For a set of 9 crystals with the half-Heusler structure, a candidate with a maximum zone-centre phonon frequency without LO shift of 206.18 cm⁻¹, within 6.00 cm⁻¹, was sought. The calculations were performed with Quantum ESPRESSO and LDA, one candidate at a time. Earlier calculations provide the bulk modulus for every candidate. These values are given below.

\begin{tabular}{lr}
\hline
candidate & bulk modulus (GPa) \\
\hline
HfPtGe & 174 \\
SrMgGe & 42 \\
ZrPdGe & 154 \\
PdPtSi & 223 \\
PtIrSi & 274 \\
TiNiSi & 182 \\
ScNiAs & 141 \\
TiNiGe & 173 \\
NbRuSi & 207 \\
\hline
\end{tabular}

The choice of the next candidate was based on earlier results for crystals with the half-Heusler structure, according to which a higher bulk modulus is mostly accompanied by a higher maximum zone-centre phonon frequency without LO shift.

The first candidate was NbRuSi, for which a maximum zone-centre phonon frequency without LO shift of 272.47 cm⁻¹ was obtained.

Since the value exceeded the target, ScNiAs, with a lower bulk modulus of 141 GPa, was calculated next, yielding 278.11 cm⁻¹.

The result for ScNiAs moved away from the target, contrary to the rule of thumb, which indicates that the bulk modulus is not the only factor. The search was nevertheless continued. As the value was too high, SrMgGe was taken next because of its lower bulk modulus of 42 GPa. A value of 203.10 cm⁻¹ was obtained.

Agreement within the tolerance was thereby obtained, and the search among the crystals was ended after three runs.